Here is how I searched 9 crystals that contain carbon for a minimum direct gap of 2.93 eV, within 0.10 eV. The runs used HSE06@PBE in GPAW, one candidate at a time. I didn't relax the structures with the method used here. They had been relaxed with PBE beforehand.

Here are the candidates with their known mean atomic masses:

```
candidate,mean atomic mass (u)
SiC3O8 (P3m1),16.01
GeSnC14 (P-4m2),22.47
Si7SnC8 (Pm),25.71
SiGeCO6 (P2),23.19
K3CO3F (R-3c),24.54
CaZrSeC (P3m1),55.57
SnC7 (P-43m),25.35
SiC3 (P-4m2),16.03
Ca2SiCO6 (R32),21.62
```

Earlier results for crystals that contain carbon show that those with a higher mean atomic mass mostly have a smaller minimum direct gap. I used that to pick the next candidate. I started with CaZrSeC, which gave 2.07 eV. That falls short. A crystal with a lower mean atomic mass should help, so I ran Si7SnC8, whose mean atomic mass is 25.71 u. It gave 2.51 eV. The result was below the target. So I went to a lower mean atomic mass and chose GeSnC14 (22.47 u). That gave 2.90 eV. This one fits, so I stopped here.